This memo sets out a search for the strain along [001] under uniaxial stress giving Ta2NbN3 (Imm2) a density of 12.822 g/cm³ within 0.010 g/cm³, using PBEsol calculations in VASP. Calculations can only be run at the following settings: 0, +1.2, +2.4 and +3.6 %.

A first calculation at 0 % yields 12.908 g/cm³. The result stands too high, and stretching a crystal usually lowers its density. On that basis +2.4 % is chosen next and gives 12.728 g/cm³. A straight line through the last two runs reaches the target at about +1.1 %. The nearest available setting is +1.2 %, which gives 12.819 g/cm³. That is close enough to the target, and the search stops at this point.

For reference, all runs are tabulated below in chronological order.

| strain (%) | density (g/cm³) |
|---|---|
| 0 | 12.908 |
| 2.4 | 12.728 |
| 1.2 | 12.819 |